To find which of 10 crystals of space group Pmmm reaches a transverse speed of sound of 3.98 km/s within 0.09 km/s, calculations with SevenNet-l3i5 in SevenNet are made candidate by candidate. Values of the mean nearest-neighbour distance for all candidates are available from earlier calculations and appear below.

```
candidate	mean nearest-neighbour distance (Å)
Al4CoNi2Ir	2.514
Al8Co3Ir5	2.519
Hf2SiGeO8	1.907
InCuAgPt	2.806
FeCoNiPt	2.552
AlCuAgPt	2.643
SiGe2SnO8	1.885
MnFeCoPt	2.597
FeNi2Pt	2.526
GaCuAgPt	2.657
```

Among crystals of space group Pmmm, a larger mean nearest-neighbour distance has mostly gone with a lower transverse speed of sound in earlier results, and this guides the search. To begin with, Al4CoNi2Ir is calculated and yields 2.68 km/s. Too low a result calls for a smaller mean nearest-neighbour distance, and Hf2SiGeO8, with 1.907 Å, gives 3.95 km/s. The crystal thus meets the target within the tolerance, and the search ended.